This search looks among 10 crystals that contain phosphorus for one whose band gap is 7.55 eV within 0.20 eV, calculating candidates one by one with PBE+D3 in GPAW. The crystal structures used here had been relaxed beforehand with a different method, r2SCAN.

Each candidate's mean atomic mass, already known, appears in the table below.

```
candidate	structure	mean atomic mass (u)
Al2In2BP5	Cm	45
BPO4	I-4	18
AlIn2AsP2	Cm	66
In4SbP3	Amm2	84
GaPO4	I-4	27
AlPO4	I-4	20
BeCdSn2P4	I-4	60
AlPO4	P3_121	20
In4BP5	Cm	62
Al2In4Sb3P3	Cm	81
```

Among crystals that contain phosphorus, a higher mean atomic mass has mostly gone with a smaller band gap in earlier results, which helped direct the search.

The first candidate is In4SbP3, whose band gap comes out as 0.00 eV. The result is below the target, so BPO4, with a lower mean atomic mass of 18 u, is calculated next and gives 7.64 eV. Its value matches the target of 7.55 eV within the tolerance, so this crystal is the one the search was looking for.